So here's the problem: for LiCl (rock salt), what biaxial strain in the (110) plane gives a band gap of 6.54 eV, to within 0.04 eV? We'll work it out with TPSS calculations in Quantum ESPRESSO 7.5. The structures weren't relaxed again. They had been relaxed with r2SCAN before. The set of possible runs is limited to -3, -1.5, 0, +1.5 and +3 %.

The first run, at 0 %, gives 6.65 eV. That's over the target, and a single run doesn't show the direction. So we try +3 %, and that gives 6.27 eV.

If we draw a straight line through the last two runs, it reaches the target at about +0.9 %. The nearest setting we can use is +1.5 %, and that gives 6.46 eV. Neither 0 % nor +1.5 % gives a result within the tolerance of the goal, even though 6.54 eV lies between them and they are neighbours. The closer one is +1.5 %, which gives 6.46 eV. Interpolating linearly between the two results, we would expect to reach the target at about +0.9 %.